The question is which of 9 films with (100) faces has an electron affinity of 3.98 eV, within 0.10 eV. The electron affinity is calculated with PBEsol in Quantum ESPRESSO, one candidate at a time. The table below lists the band gap of each candidate. These values come from earlier calculations.

```json
[
  {"candidate": "Cs2IF(100)", "crystal structure": "P4/mbm", "film": "13.1 Å", "band gap (eV)": 2.65},
  {"candidate": "PbO2(100)", "crystal structure": "Pbcn", "film": "5.1 Å", "band gap (eV)": 0.55},
  {"candidate": "Pb4TeSeS2(100)", "crystal structure": "C2/m", "film": "7.0 Å", "band gap (eV)": 0.36},
  {"candidate": "Al2GaP2N(100)", "crystal structure": "Imm2", "film": "7.2 Å", "band gap (eV)": 0.66},
  {"candidate": "AlGa4As5(100)", "crystal structure": "I-4", "film": "18.0 Å", "band gap (eV)": 0.92},
  {"candidate": "YVO4(100)", "crystal structure": "I4_1/amd", "film": "3.6 Å", "band gap (eV)": 3.35},
  {"candidate": "Sc2AlN3(100)", "crystal structure": "C2/m", "film": "9.2 Å", "band gap (eV)": 0.76},
  {"candidate": "Sr2ZrTiO6(100)", "crystal structure": "I4/m", "film": "5.6 Å", "band gap (eV)": 3.63},
  {"candidate": "KCdSb(100)", "crystal structure": "P4/nmm", "film": "7.2 Å", "band gap (eV)": 0.26}
]
```

For films with (100) faces, earlier data link band gap and electron affinity in opposite directions. A larger band gap mostly comes with a smaller electron affinity. The search follows this link.

For Al2GaP2N(100), the first candidate, the electron affinity is 4.57 eV.

This is too high. So a crystal with a larger band gap is next: AlGa4As5(100), with 0.92 eV. It gives 4.04 eV.

This matches the target of 3.98 eV within the tolerance. The search ends with this crystal.